The question is at which biaxial strain in the (0001) plane the in-plane stress of MgGaInO4 (R3m) equals 4.13 GPa, to within 0.40 GPa. It is answered by PBEsol calculations carried out in VASP. Runs are available only at the following settings: -1.6, -0.8, +0.8 and +1.6 %.

At -0.8 %, the calculated value is -2.31 GPa.

As more stretching needs more tensile stress, a value that is too low indicates on which side to continue. The next run uses +1.6 % and yields 4.00 GPa. The tolerance is met. No further runs are made.